It is asked which of 14 sheets that contain germanium has a band gap of 2.11 eV, within 0.08 eV. The band gap is calculated with PBE in GPAW for one candidate at a time.

The mean nearest-neighbour distance of each candidate is known from earlier calculations and is listed in the table below.

```
candidate     mean nearest-neighbour distance (Å)
GeSn2S6                                      2.48
ZnGeCl6                                      2.35
SiGeSn2Se4S4                                 2.47
GeSn2SeS5                                    2.50
Ge6TeS5                                      2.45
Ge3Pb5Se8                                    2.69
Ge6Te5S                                      2.64
GeSnBi4S8                                    2.72
GeSb2Se4                                     2.79
YGeSbTe4                                     3.00
GeSn3Se4S4                                   2.57
GeSn2Te5Se                                   2.83
GeC                                          1.88
GeBiSbTe2Se2                                 2.91
```

The choice is guided by a trend seen in earlier results for sheets that contain germanium: among them, a larger mean nearest-neighbour distance mostly goes with a smaller band gap.

The search begins with GeSn2SeS5, and its band gap is found to be 1.11 eV. The value is too low. The next candidate is therefore GeC, whose mean nearest-neighbour distance is smaller, at 1.88 Å, and for which 2.09 eV is obtained. With 2.09 eV, GeC meets the target of 2.11 eV, after two runs.